We want the minimum direct gap of Ga3InSe3S (P3m1) to be 0.73 eV, within 0.02 eV, and vary the strain along [1-100] under uniaxial stress to get there. The calculations use r2SCAN+rVV10 in the unnamed code. The calculations are limited to 0, +1.5, +3 and +4.5 %, and no other settings are possible.

The first run, at 0 %, gives 1.08 eV. First run: extreme setting, value too high. Only the settings on one side remain, so +1.5 % comes next. Result: 0.96 eV. From the last two results, a straight line meets the target at roughly +4.4 %. The run at +4.5 %, the closest available, gives 0.72 eV. Since this lies within the tolerance, the setting is accepted and the search ends.